Target: a band gap of 0.48 eV, within 0.06 eV. Candidates: 14 crystals that contain indium. Method: HSE03 in VASP 6.6.1, one candidate per run. Before these calculations, all structures had been relaxed with PBE. The mean atomic mass of every candidate is already known and is listed below.

```
candidate         mean atomic mass (u)
Ga2In3P5 (I-4m2)                    64
Ga2InAs2P (P3m1)                    73
TiIn3O6 (R3)                        49
ScInSi2O7 (C2)                      30
AlIn2As3 (I-4m2)                    80
AlIn2N3 (I-4m2)                     50
InAuSb2 (P3m1)                     139
InAlSb2 (P3m1)                      96
Al3In2Sb5 (R3m)                     92
AlInAsP (Pmm2)                      62
In2AsP (R3m)                        84
YInN2 (P4/nmm)                      58
GaInAsP (Cm)                        73
Sc2InN3 (I4/mmm)                    41
```

Earlier results for crystals that contain indium show that those with a higher mean atomic mass mostly have a smaller band gap. This guides the choice of candidates.

1. The first candidate is AlInAsP. Its band gap comes out as 1.49 eV.
2. Too high. A crystal with a higher mean atomic mass is chosen, In2AsP (84 u), and gives 0.47 eV.

The search ends with this crystal.